### Finding the thickness of a hydrogen-capped film with (111) faces at which Ge (diamond) reaches a set minimum direct gap

This search finds the thickness of a hydrogen-capped film with (111) faces that gives Ge (diamond) a minimum direct gap of 0.163 eV, within 0.020 eV. Each run is a PBE calculation in Quantum ESPRESSO. Only the settings 6.7, 10, 13.3 and 16.6 Å can be computed.

Run one, at 10 Å: 0.335 eV.

This is too high, and a single run does not show which way to go. A second run at 16.6 Å gives 0.171 eV.

That result meets the target of 0.163 eV within the tolerance. The search stops after two runs.